# Controlling the maximum zone-centre phonon frequency without LO shift of MgO (wurtzite) through the biaxial strain in the (10-10) plane

The aim was to find the biaxial strain in the (10-10) plane at which the maximum zone-centre phonon frequency without LO shift of MgO (wurtzite) reached 527.3 cm⁻¹ within 0.9 cm⁻¹. This was determined from PET-OMAD-S calculations in UPET 0.3.1. The grid of settings comprised -2, -1, 0, +1 and +2 % only.

A first calculation was made at 0 % and gave 525.2 cm⁻¹. A second run was needed to determine the direction, because the value was too low. At +1 % it gave 522.2 cm⁻¹.

According to a linear estimate based on the last two runs, the target lay at about -0.7 %. The next run was therefore made at -1 %, giving 529.7 cm⁻¹. No setting met the tolerance. The target of 527.3 cm⁻¹ lay between the results for -1 % and 0 %, which are neighbouring settings, but neither result was close enough. The closer one was 0 %, with 525.2 cm⁻¹. Linear interpolation between the two results placed the target at about -0.5 %.